The aim here is to find the strain along [110] under uniaxial stress at which the uniaxial stress of Ta3NbRu4 (I4/mmm) reaches −3.733 GPa, within 0.300 GPa. Calculations with PET-MAD-S 1.6 in UPET provide the answer. Runs are available at -1.6, -0.8, +0.8 and +1.6 % and at no other settings.

The first run, at −0.8 %, gives −1.733 GPa. It is known that more stretching needs more tensile stress. Since the value found so far is too high, the search shifts accordingly to −1.6 %, where the result is −3.781 GPa. The result sits close enough to the target to count as a hit, and the search finishes after two runs.